# Identifying a crystal with a specified minimum direct gap among crystals that contain oxygen

The minimum direct gap of 10 crystals that contain oxygen is calculated one candidate after another with PW91 in GPAW, until one is within 0.1 eV of 2.7 eV.

The following table gives the formation energy of every candidate. These values come from earlier calculations.

```
candidate  structure  formation energy (eV/atom)
La2O3          P-3m1                      -3.446
TiSiO4           I-4                      -2.902
Mg3ZnO4        P-6m2                      -2.395
GeO2        I4_1/amd                      -1.576
TiO2        fluorite                      -2.792
Ba2SrO3        P-3m1                      -2.587
LiNiBrO6        P312                      -0.318
GeO2          rutile                      -1.632
SnSiO4           I-4                      -2.048
ZrSiO4          Cmmm                      -2.858
```

Earlier results for crystals that contain oxygen show that those with a higher formation energy mostly have a smaller minimum direct gap. This was used to guide the choice.

TiSiO4 is calculated first. Its minimum direct gap is 4.2 eV. Too high a value calls for a higher formation energy. The next candidate, GeO2 (rutile) with -1.632 eV/atom, gives 1.1 eV. A straight line through the last two results puts the target at a formation energy of about -2.287 eV/atom. Of the crystals left, Mg3ZnO4 comes nearest, at -2.395 eV/atom, and gives 2.7 eV. This crystal is therefore the one that was looked for.